The aim is to find the share of P replaced by N at which TaNbP2 (C2) has a lattice parameter b of 10.45 Å, within 0.05 Å. The runs were made with LDA in SIESTA 5.4.2. For this question the available settings are 0, 33.3, 66.7, 83.3 and 100 %. No other values can be computed.

The result of the first run, at 66.7 %, is 10.68 Å.

This lies above the target. To see which way the value moves, a second run is made at 100 %, which gives 10.17 Å.

A linear estimate from the last two results places the target near 82 %, so the next run is at 83.3 %, the closest setting. It gives 10.42 Å.

Since this falls within the tolerance, the search is complete after three runs.